This search looks among 12 films that contain silicon for one with a work function of 4.67 eV, within 0.03 eV. Candidates are calculated one by one with PBE in Quantum ESPRESSO.

Earlier calculations report the mean nearest-neighbour distance for all candidates. The values are collected in the following table.

| candidate | crystal structure | film | mean nearest-neighbour distance (Å) |
|---|---|---|---|
| WSi2(001) | – | 12 Å, Si at the surface | 2.574 |
| WSiGe(110) | Cmcm | 12.1 Å | 2.560 |
| NiIrSi2(010) | Pmc2_1 | 17.9 Å | 2.334 |
| VSi(010) | Amm2 | 9.0 Å | 2.476 |
| MnSi(001) | P2_13 | 9.1 Å | 2.333 |
| Pt2Si3(0001) | P6_3/mmc | 18.2 Å | 2.460 |
| TiSi(010) | Cmmm | 8.4 Å | 2.641 |
| PdSi(001) | P2_13 | 9.8 Å | 2.493 |
| Pd2Si(10-10) | P-62m | 11.3 Å | 2.435 |
| ZrTiSi4(010) | P2_1/m | 3.6 Å | 2.453 |
| CoMoSi(110) | half-Heusler | 5.9 Å | 2.327 |
| ZrTiSi2(100) | Pmn2_1 | 5.6 Å | 2.502 |

Among films that contain silicon, a larger mean nearest-neighbour distance mostly goes with a smaller work function. This follows from earlier results and guides the search.

1. We start with PdSi(001), which gives 4.59 eV.
2. This is too low, so the next candidate has a smaller mean nearest-neighbour distance: Pt2Si3(0001), with 2.460 Å. It gives 4.33 eV.
3. The result for Pt2Si3(0001) went the wrong way. The mean nearest-neighbour distance is clearly not the only factor. The search goes on. Since the value is too low, we move to a smaller mean nearest-neighbour distance. The candidate is NiIrSi2(010) (2.334 Å), which gives 4.68 eV.

The result is close enough to the target of 4.67 eV. This crystal is the answer, found after three runs.